## Selecting a crystal by its density from among crystals that contain nitrogen

Which of the 12 crystals that contain nitrogen reaches a density of 6.5 g/cm³, within 0.1 g/cm³? The candidates are calculated in turn with PBE, using the unnamed code. The mean atomic mass is already known for each candidate and is listed below.

| candidate | mean atomic mass (u) |
|---|---|
| Ti2AlN3 (P-3m1) | 27.5 |
| YAl2N3 (Cmc2_1) | 30.8 |
| HfB3N (P3m1) | 45.0 |
| ZrAl3B3N (Pm-3m) | 27.3 |
| AlN (P4/mmm) | 20.5 |
| Ca2Zr2N (P6/mmm) | 55.3 |
| PN (P2_1/c) | 22.5 |
| Hf3TiN3 (P6/mmm) | 89.3 |
| Al2MoN3 (P6/mmm) | 32.0 |
| AlN (Pnma) | 20.5 |
| TaN (P-62m) | 97.5 |
| Rb3Sc2N3 (P4mm) | 48.5 |

Earlier results for crystals that contain nitrogen show that those with a higher mean atomic mass mostly have a higher density. This guides the choice of the next candidate.

For Rb3Sc2N3, taken first, the result is 3.1 g/cm³.

Too low. We move to a higher mean atomic mass and take Hf3TiN3, whose mean atomic mass is 89.3 u. The result is 6.5 g/cm³.

With this value the target of 6.5 g/cm³ is met within the tolerance, and this crystal is taken as the one sought.